## Pressure as a means of setting the volume per atom of CaSO4 (F-43m)

The aim is to find the pressure at which CaSO4 (F-43m) has a volume per atom of 24.303 Å³, to within 0.070 Å³. Calculations were carried out with PBEsol in Quantum ESPRESSO 7.5. Only the following settings can be computed: 0, 1, 2 and 3 GPa.

The value obtained at 0 GPa, the starting point, is 25.270 Å³.

The result up to this point is too high. Given that pressure lowers the volume per atom, the setting 1 GPa is taken next, and it gives 24.772 Å³.

The last two runs, joined by a straight line, point to approximately 1.9 GPa. At 2 GPa, the closest available setting, the value is 24.334 Å³.

As this lies within the tolerance around the target value, 24.303 Å³, the search stops here after three runs.